# Finding the thickness of a film with (11-20) faces at which ZnCdSeS (R3m) has a desired minimum direct gap

Using the unnamed code with PBEsol, we searched for the thickness of a film with (11-20) faces that brought the minimum direct gap of ZnCdSeS (R3m) to 1.83 eV, within a tolerance of 0.02 eV. Only the settings 6, 8, 10 and 12 Å were available for the calculations.

We started at 8 Å and obtained 1.76 eV. The result fell short of the target. Since one run could not indicate the direction, a further run followed at 12 Å, which gave 1.43 eV. The previous step moved away from the target. A run on the opposite side, at 6 Å, yielded 1.83 eV. With this value within the tolerance, the search ended.